Matching a target minimum direct gap within a set of crystals of space group Cmc2_1 that contain selenium

Which of 11 crystals of space group Cmc2_1 that contain selenium has a minimum direct gap of 1.292 eV, to within 0.060 eV? To answer this, the minimum direct gap is calculated candidate by candidate with PBEsol, using GPAW.

The candidates are listed below together with their mean atomic mass, which is known beforehand.

```
candidate  mean atomic mass (u)
Cd3SeS2                      80
Mg2HgSe2S                    73
Mg3Se2S                      44
YInPb2Se5                   113
Cs2Se3                      101
Sr2YInSe5                    86
Mg2ZnSe2S                    51
Cd3TeSe2                    104
Rb2Se3                       82
Ba2YInSe5                    97
Ti2SeN2                      41
```

Among crystals of space group Cmc2_1 that contain selenium, a higher mean atomic mass has in earlier results mostly gone together with a smaller minimum direct gap. The search uses this to decide which candidate to try.

As the first candidate we take Mg3Se2S. Its minimum direct gap comes out at 2.737 eV. The result is above the target, so we continue with Ba2YInSe5, a candidate with a higher mean atomic mass (97 u), and obtain 1.065 eV. By a straight line through the last two results, the target lies near a mean atomic mass of 90 u. Sr2YInSe5 comes closest among the rest (86 u) and gives 1.270 eV. This crystal thus meets the target within the tolerance, which concludes the search after three runs.